You want to know what biaxial strain in the (10-10) plane brings the density of CoRh (WC type) to 10.726 g/cm³, give or take 0.030 g/cm³. I find out with SevenNet-l3i5 in SevenNet. The available runs cover -2.4, -1.2, 0, +1.2 and +2.4 %, with nothing in between.

The first run, at −1.2 %, gives 10.832 g/cm³. At this point the result is too high, and stretching a crystal usually lowers its density. That points to 0 %, and the run there gives 10.705 g/cm³. That settles it: 0 % gives 10.705 g/cm³, within range of 10.726 g/cm³. Interpolating between the results, I estimate exactly 10.726 g/cm³ at about −0.20 %.